## A search for a wanted minimum direct gap among crystals of three elements

Which of 15 crystals of three elements has a minimum direct gap of 2.05 eV, within 0.10 eV? Calculations in GPAW with r2SCAN+D3(BJ) answer this, one candidate after another.

For each candidate, earlier calculations provide the formation energy. The table collects these values.

```
candidate         formation energy (eV/atom)
MgZnI4 (P2/m)                          -1.15
Au5HBr4 (I4/mmm)                       -0.01
W2TeSe3 (P3m1)                         -0.48
Ga5InSe6 (Cm)                          -0.68
ScHO2 (Cmc2_1)                         -2.84
Au5HCl4 (I4/mmm)                       -0.02
P8TeSe11 (P1)                          -0.04
CdPbTe2 (R3m)                          -0.28
MgCdTe2 (P-4m2)                        -0.78
MoSeS (P6_3mc)                         -0.91
Sb6Te7Se2 (C2/m)                       -0.15
Bi2TeS2 (I4_1md)                       -0.17
P8Se11S (P1)                           -0.08
W2SeS3 (P2/m)                          -0.91
GeSnS4 (P3m1)                          -0.46
```

Within crystals of three elements, crystals with a higher formation energy mostly show a smaller minimum direct gap. This comes from earlier results. It guides which candidate we try.

The first crystal tried is Au5HCl4. The result is 0.24 eV.

The value is too low. We therefore choose a crystal with a lower formation energy. That crystal is MgZnI4, with -1.15 eV/atom. It gives 2.82 eV.

The last two results define a straight line. That line reaches the target at a formation energy of about -0.81 eV/atom. Of the candidates left, MgCdTe2 is nearest (-0.78 eV/atom). It yields 2.08 eV.

This crystal meets the target within the tolerance. No further candidates are needed.